We seek the strain along [0001] under uniaxial stress for which the static permittivity of ZnIn2SnO6 (R3) equals 13.00 within 0.05. The calculations are done with r2SCAN using the unnamed plane-wave code. Only the settings -2.4, -1.2, 0, +1.2 and +2.4 % were available for the runs.

We begin at 0 %. The result is 13.31. The result is above the target. With only one point, the direction is unknown. A run at -2.4 % gives 12.98. This is close enough to the target value of 13.00. The search therefore ends. By interpolation, the setting for exactly 13.00 is about -2.25 %.